Screening crystals that contain chlorine for a target shear modulus

Which of 11 crystals that contain chlorine has a shear modulus of 8.2 GPa, within 0.4 GPa? The shear modulus is calculated with PET-MAD-S 1.6 in UPET, one candidate at a time. The mean nearest-neighbour distance of each candidate, known from earlier calculations:

```json
[
  {"candidate": "Cs2AuSbCl6", "structure": "P4/mmm", "mean nearest-neighbour distance (Å)": 2.8147},
  {"candidate": "Cs2Rb2PCl", "structure": "R-3m", "mean nearest-neighbour distance (Å)": 3.4417},
  {"candidate": "K2ZnCl2F2", "structure": "I4/mmm", "mean nearest-neighbour distance (Å)": 2.2515},
  {"candidate": "KPbIBrCl", "structure": "Pmmm", "mean nearest-neighbour distance (Å)": 3.1576},
  {"candidate": "RbHgCl3", "structure": "cubic perovskite", "mean nearest-neighbour distance (Å)": 2.8638},
  {"candidate": "SrHfCl2", "structure": "P-3m1", "mean nearest-neighbour distance (Å)": 2.8197},
  {"candidate": "Li2HCl", "structure": "R-3m", "mean nearest-neighbour distance (Å)": 2.3198},
  {"candidate": "LuYCl6", "structure": "Fm-3m", "mean nearest-neighbour distance (Å)": 2.5965},
  {"candidate": "Na2HCl", "structure": "R-3m", "mean nearest-neighbour distance (Å)": 2.6011},
  {"candidate": "Na6ICl5", "structure": "Cmmm", "mean nearest-neighbour distance (Å)": 2.7955},
  {"candidate": "Cs2LiLaCl6", "structure": "P4/mmm", "mean nearest-neighbour distance (Å)": 2.8764}
]
```

The choice is guided by earlier results for crystals that contain chlorine: where the mean nearest-neighbour distance is larger, the shear modulus is mostly lower. The search starts with Li2HCl, which gives 14.6 GPa. Too high. Next comes Na2HCl, with a larger mean nearest-neighbour distance of 2.6011 Å, giving 13.8 GPa. Too high, so next is RbHgCl3, with its larger mean nearest-neighbour distance (2.8638 Å). It comes out at 12.5 GPa. The result exceeds the target, so the search moves to a larger mean nearest-neighbour distance: KPbIBrCl (3.1576 Å) yields 8.1 GPa. This is the crystal that was sought, and the search ends.